**Share of Te replaced by S as a means to set the band gap of GaSbTeSe2 (single layer)**

The question is at which share of Te replaced by S the band gap of GaSbTeSe2 (single layer) reaches 1.1 eV, within 0.1 eV. Calculations with HSE06@PBE in GPAW answer it. Before these calculations, the structures were relaxed with PBEsol. Runs are available only at 0, 33.3, 66.7 and 100 %.

The first run, at 0 %, gives 0.4 eV. The opening run used the extreme setting at one end. Its result was too low. So the search moves inward to 33.3 %. This gives 0.6 eV. The target is not yet reached, though the step went the right way. The next run at 66.7 % gives 0.8 eV. This is closer, but still short of the target. The next run goes on to 100 %. It gives 1.1 eV. The result is close enough to the target. The search took four runs.

All runs described above are collected in the following table. They appear in the order of calculation.

| share replaced (%) | band gap (eV) |
|---|---|
| 0 | 0.4 |
| 33.3 | 0.6 |
| 66.7 | 0.8 |
| 100 | 1.1 |